Goal: find, among 10 crystals of space group Pmm2, a crystal whose maximum zone-centre phonon frequency without LO shift is 403.02 cm⁻¹ within 10.00 cm⁻¹. Calculations use PBEsol in SIESTA, one candidate at a time. Previous calculations give these volumes per atom for the candidates.

```
candidate   volume per atom (Å³)
InBSbAs                   22.972
GaInAsN                   19.005
HfMoSi2                   15.803
TaCd2SbAs4                27.542
VCd2SbAs4                 26.387
AlGaSbP                   24.696
WMoN2                     10.037
InCuSeS                   22.679
NbCd2SbAs4                27.646
AlInSbAs                  28.894
```

Among crystals of space group Pmm2, a larger volume per atom has mostly gone with a lower maximum zone-centre phonon frequency without LO shift in earlier results, so the choice is made with that in mind. TaCd2SbAs4 is calculated first and gives 269.72 cm⁻¹. Since this falls short, a candidate with a smaller volume per atom is chosen: InCuSeS (22.679 Å³), which returns 290.42 cm⁻¹. The result lies below the target, so the search moves to a smaller volume per atom. HfMoSi2, at 15.803 Å³, gives 397.85 cm⁻¹. This is the crystal we were looking for, so the search stops here.